Which of these 13 crystals that contain phosphorus has a band gap of 1.330 eV, within 0.070 eV? To answer that, the candidates were calculated one at a time with r2SCAN in GPAW 26.7.0. Before these calculations, the structures were relaxed with PBEsol, which is a different method from the one used for the values here. The mean atomic mass of every candidate was known beforehand. Here it is:

| candidate | mean atomic mass (u) |
|---|---|
| NaPN2 (I-42d) | 20 |
| Al5InP6 (P3m1) | 36 |
| Ga5In3P8 (Pm) | 59 |
| In6As4PN (Pmm2) | 86 |
| Al3Ga4InP8 (Pm) | 45 |
| AlBiAsP (Pmm2) | 85 |
| SrLiGaP2 (I-4m2) | 45 |
| BP (wurtzite) | 21 |
| AlB3P4 (P-4m2) | 23 |
| InP (rock salt) | 73 |
| BaLiGaP2 (I-4m2) | 55 |
| Ga3AsP2 (P3m1) | 58 |
| AlGa5As4P2 (R3) | 61 |

Earlier results for crystals that contain phosphorus show that those with a higher mean atomic mass mostly have a smaller band gap. That gives a sensible way to choose which candidate to try. Starting with InP, the calculated band gap is 0.000 eV. Since the value falls short, the next candidate is BaLiGaP2, whose mean atomic mass of 55 u is lower. The result is 0.695 eV. A straight line through the last two results puts the target at a mean atomic mass of about 39 u. Of the crystals left, Al5InP6 comes nearest (36 u), and it gives 1.376 eV. This crystal is the answer, since its result is within the tolerance of the target.